Picking one of the films that contain sodium by its ionisation energy

Which of 15 films that contain sodium has an ionisation energy of 2.8 eV, within 0.1 eV? We calculate the ionisation energy with PBE in VASP 6.6.1, one candidate at a time. Here are the values of band gap for the candidates, known from earlier calculations.

| candidate | crystal structure | film | band gap (eV) |
|---|---|---|---|
| Cs3Na6B3Se2O7(100) | – | 9 Å, Se at the surface | 1.61 |
| Na3Ag2F5(010) | Immm | 4.9 Å | 1.67 |
| Na4H3F(110) | P4/mmm | 12.0 Å | 3.48 |
| Na4AgCl5(100) | Immm | 6.0 Å | 1.54 |
| Na3Sb(10-10) | P6_3/mmc | 4.6 Å | 0.37 |
| NaLaTi2O6(100) | I-42m | 10.9 Å | 2.46 |
| Na3AsS4(001) | P-42_1c | 18.0 Å | 1.67 |
| NaMgAs(001) | P4/nmm | 14.4 Å | 0.99 |
| NaInO2(10-10) | R-3m | 5.7 Å | 0.69 |
| NaBr(110) | rock salt | 10.6 Å | 3.55 |
| NaS(10-10) | P-62m | 17.7 Å | 0.38 |
| Na5Br4Cl(100) | I4/mmm | 8.4 Å | 3.63 |
| NaLaO2(110) | I4_1/amd | 5.1 Å | 1.14 |
| Na2HgO2(110) | – | 7 Å, Hg at the surface | 1.93 |
| Na2InCuP2(001) | – | 7 Å, Na at the surface | 0.16 |

Among films that contain sodium, a larger band gap usually goes with a higher ionisation energy, according to earlier results. This helps us decide which candidate to try next.

The first candidate is NaLaTi2O6(100), and its ionisation energy comes out at 6.3 eV. Too high. The next candidate should have a smaller band gap, so we pick Na2InCuP2(001), with 0.16 eV, and get 2.3 eV. A straight line through the last two results puts the target at a band gap of about 0.45 eV. Of the candidates left, NaS(10-10) comes nearest (0.38 eV), and it gives 3.8 eV. A linear estimate from the last two results suggests a band gap of roughly 0.23 eV. Na3Sb(10-10), with 0.37 eV, is the nearest candidate left, and its result is 2.8 eV. This is the crystal we were looking for.